Searching among crystals that contain arsenic for a prescribed c-axis lattice thermal conductivity at 300 K

The question is which of 13 crystals that contain arsenic has a c-axis lattice thermal conductivity at 300 K of 13 W/(m K), to within 1 W/(m K). The c-axis lattice thermal conductivity at 300 K is calculated for one candidate at a time with the unnamed plane-wave code at the PBEsol level.

The following table lists the known mean atomic mass of all candidates.

```json
[
  {"candidate": "Ga5As3P2", "structure": "R3m", "mean atomic mass (u)": 63.5},
  {"candidate": "Ga2In5As7", "structure": "R3m", "mean atomic mass (u)": 88.4},
  {"candidate": "In5As3P2", "structure": "R3m", "mean atomic mass (u)": 86.1},
  {"candidate": "AlGaIn2As4", "structure": "R3m", "mean atomic mass (u)": 78.3},
  {"candidate": "Ga4In2Sb3As3", "structure": "P3m1", "mean atomic mass (u)": 91.5},
  {"candidate": "Ga7Sb2As2P3", "structure": "R3m", "mean atomic mass (u)": 69.6},
  {"candidate": "Al5As3P2", "structure": "R3m", "mean atomic mass (u)": 42.2},
  {"candidate": "In7Sb6As", "structure": "R3m", "mean atomic mass (u)": 114.9},
  {"candidate": "Ga7Sb2As4P", "structure": "R3m", "mean atomic mass (u)": 75.9},
  {"candidate": "B3SbAsP", "structure": "P3m1", "mean atomic mass (u)": 43.3},
  {"candidate": "Ga4In3As7", "structure": "R3m", "mean atomic mass (u)": 82.0},
  {"candidate": "AlGa4As2P3", "structure": "R3m", "mean atomic mass (u)": 54.9},
  {"candidate": "In6As5P", "structure": "P3m1", "mean atomic mass (u)": 91.2}
]
```

In earlier results for crystals that contain arsenic, the mean atomic masses and c-axis lattice thermal conductivities at 300 K have mostly moved in opposite directions, a higher mean atomic mass usually meaning a lower c-axis lattice thermal conductivity at 300 K. The selection follows this pattern. For Ga4In2Sb3As3, the first crystal calculated, the c-axis lattice thermal conductivity at 300 K is 10 W/(m K). To raise the result, a candidate with a lower mean atomic mass is needed, and Ga2In5As7 (88.4 u) is calculated next, giving 11 W/(m K). The value lies below the target, and Ga4In3As7, whose mean atomic mass of 82.0 u is lower, is tried next. The result is 11 W/(m K). Being too low, the result points towards a lower mean atomic mass. The choice falls on AlGaIn2As4 (78.3 u), which gives 13 W/(m K). This is the crystal that was sought, and the search ends after four runs.